We look for the biaxial strain in the (100) plane that gives Pb8TeSe7 (C2/m) a density of 7.927 g/cm³, within 0.010 g/cm³. Each run is a MACE-MPA-0 calculation in MACE. The available settings are -2, -1, 0, +1 and +2 %. No other values can be used.

The first run is at 0 %. It gives 7.858 g/cm³. The value so far is too low. Since stretching a crystal usually lowers its density, we move to -2 %. It gives 8.010 g/cm³. A linear estimate from the last two runs gives about -0.9 %. The nearest setting available is -1 %. There we get 7.932 g/cm³. This lies within the tolerance. The search took three runs.